## Reaching a chosen strain normal to the plane in Zn4SeS3 (P3m1) by adjusting biaxial strain in the (0001) plane

We want to find the biaxial strain in the (0001) plane at which Zn4SeS3 (P3m1) attains a strain normal to the plane of −0.8 %, to within 0.2 %. This is done with a series of calculations using Stillinger-Weber in LAMMPS. Runs can be made at -2, -1, +1 and +2 %, but not at values in between or beyond these.

The first run, at −2 %, gives 2.0 %. The result up to this point is too high. It is known that a crystal that is stretched in a plane usually gets thinner across it, so the setting has to be shifted accordingly, and with +1 % the calculation gives −0.9 %.

The result is close enough to the target value of −0.8 % to fall within the tolerance, and the search is complete after two runs. If we interpolate between the calculated points, the value of exactly −0.8 % corresponds to roughly +0.90 %.